**Choice of strain along [1-100] under uniaxial stress for a required minimum direct gap in MoS2 (P6_3/mmc)**

For MoS2 (P6_3/mmc), which strain along [1-100] under uniaxial stress gives a minimum direct gap of 1.711 eV within 0.008 eV? Calculations with revPBE in PySCF 2.15.1 answer this. Structures were not relaxed in these runs. They had been relaxed earlier with PBE+D3(BJ). Runs are possible at 0, +1, +2 and +3 % only.

We begin at 0 % and get 1.731 eV. The first run used a setting at the end of the range. Its result was too high. Only settings on one side remain. The next run uses +1 %. It gives 1.690 eV. No available setting hits the target. 1.711 eV lies between the results of the adjacent settings 0 % and +1 %, and both are outside the tolerance. The nearer one is 0 %, at 1.731 eV. A linear estimate places the target at about +0.5 %.